Among 11 crystals that contain silicon, which one has a minimum direct gap of 1.878 eV to within 0.200 eV? I find out by calculating candidates one by one with LDA, in VASP.

The mean nearest-neighbour distance of each candidate is known from earlier calculations and is listed below.

| candidate | structure | mean nearest-neighbour distance (Å) |
|---|---|---|
| TiSi2C3 | P3m1 | 1.9010 |
| TiSiN2O | Cc | 1.7017 |
| SiO2 | I-42d | 1.6126 |
| Si11C | R3 | 2.1485 |
| BeSiN2 | I-42d | 1.7418 |
| SiSn | R-3m | 2.4562 |
| HfSiC2 | Cm | 1.9692 |
| HfSi2SnO8 | Pmmm | 1.8316 |
| Si3GeO8 | Immm | 1.7727 |
| SiO2 | C222_1 | 1.6074 |
| SiGeSn2O8 | C2/m | 1.8487 |

For crystals that contain silicon, earlier results show that a smaller minimum direct gap mostly comes with a larger mean nearest-neighbour distance. This guides my choice among the candidates.

For SiO2 (I-42d), the first candidate, the result is 5.727 eV. Since the result lies above the target, I choose a candidate with a larger mean nearest-neighbour distance. It is HfSiC2 (1.9692 Å), and the result is 0.763 eV. From the last two results, a straight line points to a mean nearest-neighbour distance of about 1.8891 Å. I take TiSi2C3, whose mean nearest-neighbour distance of 1.9010 Å is the closest remaining, and get 1.116 eV. On a straight line through the last two results the target lies at a mean nearest-neighbour distance of about 1.7538 Å, so I go to BeSiN2, which comes nearest among the rest at 1.7418 Å. It yields 3.465 eV. A straight line through the last two results puts the target at a mean nearest-neighbour distance of about 1.8494 Å. Of the candidates left, SiGeSn2O8 comes nearest with 1.8487 Å, and it gives 1.688 eV. So this is the crystal the search was meant to find.